Finding a target mean nearest-neighbour distance among crystals that contain thallium

Among 11 crystals that contain thallium, which one comes to a mean nearest-neighbour distance of 3.0809 Å, within 0.0400 Å? To find out, SevenNet-l3i5 calculations are run in SevenNet, one crystal at a time. We already have the mean atomic mass for all candidates, as listed here.

```
candidate            mean atomic mass (u)
InTlSe2 (I4/mcm)                      119
Al2TlAgF8 (I4/mmm)                     43
TlCl (rock salt)                      120
InTlTe2 (I4/mcm)                      144
Tl2CO (P3m1)                          109
Cs4TlF5 (C2/m)                         83
Tl3RuF6 (Fm-3m)                        83
Cs2TlBiCl6 (Fm-3m)                     89
Tl2Cd2CuO6 (I4/mmm)                    72
TlCuO2 (P6_3/mmc)                      75
InTlS2 (I4/mcm)                        96
```

Earlier results for crystals that contain thallium show that those with a higher mean atomic mass mostly have a larger mean nearest-neighbour distance. This guides the choice of the next candidate.

1. We start with Al2TlAgF8. Its mean nearest-neighbour distance comes out as 1.9971 Å.
2. Below the target. Next is Tl2CO, with a mean atomic mass of 109 u, which is higher. The calculation gives 2.2584 Å.
3. Since the value lies below the target, we take InTlTe2, whose mean atomic mass is higher at 144 u. Its result is 3.0580 Å.

Since this lies within the tolerance, the search ends with this crystal.